**Screening crystals that contain copper to match a target mean nearest-neighbour distance**

In this example we had 11 crystals that contain copper and wanted to find one with a mean nearest-neighbour distance of 2.524 Å, within 0.010 Å. We calculated the mean nearest-neighbour distance with HSE12s in the unnamed plane-wave code, one candidate at a time. To guide the search, we used the mean atomic mass, which was already known for all candidates. The table below gives it.

| candidate | structure | mean atomic mass (u) |
|---|---|---|
| GaCuTeS | Cc | 73.23 |
| Cu2GeSe3 | Imm2 | 72.77 |
| Cu4SiGeTe6 | Cm | 93.37 |
| Al3NiCu2 | P4/mmm | 44.46 |
| Cu4AuSn | C2 | 94.98 |
| TiCu | P4/nmm | 55.71 |
| In8CoCuPd2 | I4/mmm | 104.49 |
| CaCuAuSn2 | P2/m | 107.60 |
| SrCu2O3 | Cmmm | 43.78 |
| Al2NiCu | Heusler | 44.05 |
| Cu7Si | Fm-3m | 59.11 |

We used a trend seen in earlier results for crystals that contain copper: those with a higher mean atomic mass mostly had a larger mean nearest-neighbour distance. This guided which candidate we picked.

We started with In8CoCuPd2. Its mean nearest-neighbour distance was 2.684 Å. The last value was too high, so we looked for a lower mean atomic mass. With 94.98 u, Cu4AuSn fit, and it gave 2.653 Å. From a linear estimate through the last two points, the target lay near a mean atomic mass of 55.41 u. The nearest candidate left was TiCu, with 55.71 u. Its result was 2.596 Å. The result was above the target. We therefore picked Al3NiCu2, with a lower mean atomic mass of 44.46 u, and got 2.523 Å. That was close enough, and we had found the crystal we were after.